We search 13 crystals with the zinc-blende structure for a longitudinal speed of sound of 4.12 km/s, within 0.30 km/s, calculating one candidate after another with PBEsol as implemented in ABINIT 10.8.3. Each candidate's mean atomic mass is known in advance, as the following table shows.

```
candidate  mean atomic mass (u)
CdTe                        120
HgS                         116
AlSb                         74
InAs                         95
SiC                          20
AlN                          20
ZnS                          49
CdSe                         96
GaP                          50
YN                           51
InP                          73
CdS                          72
BeTe                         68
```

Earlier work on crystals with the zinc-blende structure suggests a helpful rule for them: where the mean atomic mass is higher, the longitudinal speed of sound is mostly lower. This guides the choice.

We begin with InP, whose longitudinal speed of sound comes out as 4.77 km/s. The last result is too high, which points to a crystal with a higher mean atomic mass. For AlSb, with 74 u, we get 4.68 km/s. With the result above the target, we try InAs, whose mean atomic mass of 95 u is higher. Its result is 4.00 km/s. That makes it the crystal the search was after, and it ends after three runs.